Our question is at what pressure the mean nearest-neighbour distance of CuIrWMo (Pmm2) reaches 2.661 Å, allowing a tolerance of 0.003 Å. To answer it, we run calculations with PBEsol in Quantum ESPRESSO. Only 0, 5, 10 and 20 GPa are available as settings for the runs, and any answer must be chosen from among them.

To get started, we calculate at 10 GPa and obtain 2.650 Å. Because the current value is too low, we need to push it the other way. Here a basic physical fact helps: pressure usually brings the atoms closer together. Following it, we choose 0 GPa and obtain 2.678 Å.

If we draw a straight line through the two most recent results, it meets the target near 6.1 GPa. We therefore run at 5 GPa, the closest available setting, and get 2.663 Å. The result lies within the tolerance, which means the search is finished. Reaching 2.661 Å took three runs.

It helps to see the runs side by side, so the table that follows collects them in the order we ran them.

```
pressure (GPa)  mean nearest-neighbour distance (Å)
10                                            2.650
0                                             2.678
5                                             2.663
```